Here the target is a volume per atom of 23.207 Å³ for AlAs (zinc blende), within 0.030 Å³, and the quantity we vary is the biaxial strain in the (111) plane. Calculations are done with MACE-MPA-0 in MACE. Keep in mind that calculations are available only at -1, -0.5, 0, +0.5 and +1 %, so the answer has to be one of these settings.

Starting at 0 %, we find 23.375 Å³.

So far the result is too high. Recall that stretching a crystal usually gives it more volume. Following that, we try −0.5 % next and obtain 23.224 Å³. The result lies within the tolerance, and we are done.